Calculations with PBE, performed in VASP 6.6.1, are used to determine the biaxial strain in the (001) plane at which Ba2TiSnO6 (P4/mmm) attains a mean nearest-neighbour distance of 2.1581 Å, to within 0.0020 Å. The set of settings at which calculations were possible is limited to -3, -2, -1 and 0 %.

Calculated at 0 %, the value is 2.1966 Å. The value obtained so far is too high. Since stretching a crystal usually moves its atoms apart, the next run uses -2 %, which gives 2.1717 Å. A linear estimate from the last two runs places the target near -3.1 %. The closest setting that can be used is -3 %, and there the value is 2.1572 Å. The target is thus reached within the tolerance, and the search ends here.